For SiGe3O8 (R-3), the biaxial strain in the (0001) plane is sought at which the density equals 5.859 g/cm³ to within 0.020 g/cm³. Each run uses rigid-ion Morse in LAMMPS 22 Jul 2025. The available settings are limited to -2.4, -1.2, 0, +1.2 and +2.4 %.

The first run, at 0 %, gives 5.950 g/cm³. Given that stretching a crystal usually lowers its density and that the present value is too high, the next run uses +2.4 %. Its result is 5.787 g/cm³.

A straight line through the last two runs reaches the target at about +1.3 %. The nearest available setting is +1.2 %, which gives 5.869 g/cm³. With this result inside the tolerance, the search is complete after three runs.